The search asks which of 11 crystals that contain silicon has a minimum direct gap of 1.728 eV, within 0.100 eV. The minimum direct gap is calculated with r2SCAN in GPAW 26.7.0, one candidate at a time.

Values of the formation energy for all candidates, taken from earlier calculations, appear in the following table.

```json
[
  {"candidate": "SiGe2 (C2/c)", "formation energy (eV/atom)": 0.0108},
  {"candidate": "ZrSiGe2O6 (Amm2)", "formation energy (eV/atom)": -2.2670},
  {"candidate": "Zr3SiO8 (P2/m)", "formation energy (eV/atom)": -3.3586},
  {"candidate": "Si5Ge7 (R3)", "formation energy (eV/atom)": 0.0300},
  {"candidate": "HfSiS4 (I4_1/amd)", "formation energy (eV/atom)": -1.1766},
  {"candidate": "Si3GeO8 (P-4m2)", "formation energy (eV/atom)": -2.5611},
  {"candidate": "HfSiC2 (R3m)", "formation energy (eV/atom)": -0.1317},
  {"candidate": "Zn4SiGeO8 (I-4)", "formation energy (eV/atom)": -1.9638},
  {"candidate": "Si4GeC5 (Imm2)", "formation energy (eV/atom)": -0.1905},
  {"candidate": "Si5Ge2PbC4 (R3)", "formation energy (eV/atom)": 0.3381},
  {"candidate": "SiSn5C6 (P31m)", "formation energy (eV/atom)": 0.5435}
]
```

In earlier results for crystals that contain silicon, a smaller minimum direct gap mostly appears together with a higher formation energy, and the search used this relation to decide which candidates to calculate.

For HfSiS4, the first crystal tried, the result is 2.206 eV. Being above the target, this calls for a higher formation energy. The next candidate is therefore Si4GeC5, whose formation energy of −0.1905 eV/atom leads to 1.735 eV. With this the search ended, since this crystal meets the target of 1.728 eV, after two runs in total.